### Lattice parameter a of SiSbAsO7 (P6_3) as a function of pressure

At which pressure does the lattice parameter a of SiSbAsO7 (P6_3) come to 5.031 Å, within a tolerance of 0.010 Å? This is established through calculations with SevenNet-l3i5 using SevenNet. For this purpose, computations are limited to the values 0, 5, 10 and 20 GPa.

The first run, at 10 GPa, gives 4.816 Å.

The result so far is too low. The relation that pressure usually shortens the lattice parameters determines the side on which the search continues, and the calculation at 0 GPa yields 5.025 Å.

With this result the target of 5.031 Å is met within the tolerance, and the search is complete.